# Finding the biaxial strain in the (11-20) plane that gives ZrNb2MoN4 (P-3m1) the wanted strain normal to the plane

The goal is a strain normal to the plane of -0.8 % for ZrNb2MoN4 (P-3m1), within 0.2 %. We vary the biaxial strain in the (11-20) plane and calculate each setting with PBEsol in VASP. We pick the answer from -2, -1, +1 and +2 %, because those are the only settings we can run.

We begin with -1 %, which gives 0.9 %.
So far the result is too high. We know that a crystal that is stretched in a plane usually gets thinner across it, so the next run uses +1 % and gives -0.7 %.
The result falls within the tolerance, and we stop after two runs.